This section identifies which of 15 films with (10-10) faces reaches a surface energy of 4.012 J/m² to within 0.100 J/m². Each candidate is calculated in turn with PBEsol in VASP 6.6.1.

The mean nearest-neighbour distance of each candidate is known from earlier calculations and is listed below.

```
candidate	crystal structure	film	mean nearest-neighbour distance (Å)
MnBi(10-10)	NiAs type	7.3 Å	2.74
Cu5Pt(10-10)	P-3m1	9.1 Å	2.48
FeSb(10-10)	NiAs type	10.3 Å	2.51
NiCu(10-10)	R-3m	5.0 Å	2.40
CoAg(10-10)	R-3m	4.6 Å	2.41
MgSiN2(10-10)	R-3m	6.5 Å	1.89
AgCl(10-10)	wurtzite	7.3 Å	2.48
BP(10-10)	wurtzite	13.8 Å	1.92
La2CdPd4Pb(10-10)	P-3m1	8.1 Å	2.76
TiCoSi(10-10)	P-62m	10.3 Å	2.39
HfTiC2(10-10)	R-3m	5.5 Å	2.04
Ga5InAs6(10-10)	P31m	12.1 Å	2.45
ZrAl2(10-10)	P6_3/mmc	4.6 Å	2.71
LiC6(10-10)	P6/mmm	7.5 Å	1.49
AlN(10-10)	P6_3/mmc	11.4 Å	1.89
```

Earlier results for films with (10-10) faces show that those with a larger mean nearest-neighbour distance mostly have a lower surface energy. This guides the choice of candidates.

1. We start with AlN(10-10), which gives 1.990 J/m².
2. The value is too low. We therefore turn to LiC6(10-10), whose mean nearest-neighbour distance is smaller at 1.49 Å, and obtain 4.051 J/m².

The search is thus complete after two runs, with this crystal as the result.